For LaSb (rock salt), we search for the share of Sb replaced by As that brings the transverse speed of sound to 2.579 km/s, allowing a deviation of 0.020 km/s. All runs use PBEsol in VASP. Only the following settings are available for runs: 0, 25, 50, 75 and 100 %.

The run at 75 % comes first and gives 2.473 km/s. This is too low, and one run cannot tell us which way to go. A second run at 25 % gives 2.275 km/s.

The last step went the wrong way, so we try 100 %, on the other side. This gives 2.583 km/s. The value falls within the tolerance, so no further runs are needed. In all, the search took three runs. For the exact value of 2.579 km/s, interpolation between the runs gives a setting of about 99.1 %.